The task was to identify, among 11 crystals of space group Pm, a crystal with a band gap of 2.29 eV ± 0.09 eV. I calculated candidates one by one using rev-vdW-DF2 in CP2K 2026.2. Before these calculations, I relaxed all structures with PBE.

The table below lists the mean atomic mass of each candidate, which was already known.

| candidate | mean atomic mass (u) |
|---|---|
| Ga3BSb4N8 | 51 |
| Sc4Ga3BN8 | 32 |
| HfTi3Si3Ge | 60 |
| Ti2V2CN | 37 |
| Hf2Ti2CN | 80 |
| ZrSi5N8 | 25 |
| Ga3In4BN8 | 49 |
| Li10PNCl4 | 16 |
| SiGe5N8 | 36 |
| Ge2SnN4 | 46 |
| YScAl2N4 | 30 |

I guide the choice by a trend seen in earlier results for crystals of space group Pm: those with a higher mean atomic mass mostly have a smaller band gap.

I began with Ge2SnN4, whose band gap I calculated as 0.93 eV.

Since the value falls short of the target, I took ZrSi5N8, whose mean atomic mass is lower at 25 u. The result was 2.52 eV.

A straight line through the last two results puts the target at a mean atomic mass of about 28 u. Of the remaining candidates, YScAl2N4 comes nearest (30 u), and it gave 2.24 eV.

This is the crystal the search was meant to find, and no further candidates need checking.